# Screening of sheets that contain tin for a target minimum direct gap

The task is to find which of 14 sheets that contain tin has a minimum direct gap of 2.7 eV, within 0.1 eV. Single-candidate runs with r2SCAN in VASP are used.

For each candidate, the mean nearest-neighbour distance from earlier calculations is as follows.

```
candidate   mean nearest-neighbour distance (Å)
MgSnP2S6                                  2.181
Sn2SeS                                    2.608
Pt2SnS6                                   2.408
Pt2SnSe6                                  2.533
ScSnSbS4                                  2.683
GeSnO4                                    1.955
Sn2AsPCl2                                 2.405
ScSnSbSe4                                 2.801
ZnSnO2                                    2.020
GeSnSe4                                   2.603
HgSnBi4Te8                                3.016
SnO2                                      2.096
Pt2SnTe6                                  2.719
SnIBr                                     3.068
```

For sheets that contain tin, earlier results indicate that the minimum direct gap is mostly smaller when the mean nearest-neighbour distance is larger. This is used to select candidates.

ScSnSbSe4 is taken first. Result: 1.0 eV. Below target, so the next choice is MgSnP2S6, with a smaller mean nearest-neighbour distance of 2.181 Å. It yields 2.7 eV. This crystal satisfies the tolerance for the target value 2.7 eV, which ends the search after two runs.